For SiC (R3m), the strain along [1-100] under uniaxial stress is sought at which the density comes to 3.139 g/cm³, within 0.004 g/cm³. Each run is a calculation with PBEsol in Quantum ESPRESSO 7.5. The set of settings at which calculations were possible is limited to 0, +1.2, +2.4 and +3.6 %.

Calculated at 0 %, the value is 3.223 g/cm³. Given that the present result is too high, and given that stretching a crystal usually lowers its density, the appropriate next setting is +2.4 %. It gives 3.169 g/cm³. On a linear estimate from the last two points, the target should be reached at roughly +3.7 %. At +3.6 %, the nearest setting available, the calculation gives 3.142 g/cm³. With this result inside the tolerance, the search is complete after three runs.